## Tuning the in-plane stress of Lu2CoRhC2 (Pmmm) by biaxial strain in the (100) plane

This search looks for the biaxial strain in the (100) plane at which the in-plane stress of Lu2CoRhC2 (Pmmm) hits 5.9 GPa to within 0.6 GPa, using PBEsol as implemented in VASP. The setup allows runs at -1.5, -0.75, +0.75 and +1.5 % and at nothing in between.

Our first setting is -0.75 %. It gives -3.1 GPa. The current result is too low. It helps to recall that more stretching needs more tensile stress. Following that, we moved to +0.75 %, with a result of 2.9 GPa. Drawing a straight line through the last two points puts the target near +1.50 %. So we go to +1.5 %, which gives 5.6 GPa. The result lies within the tolerance, and we stop the search at this point.

The runs described above are listed below in the order in which they were made.

```
strain (%),in-plane stress (GPa)
-0.75,-3.1
0.75,2.9
1.5,5.6
```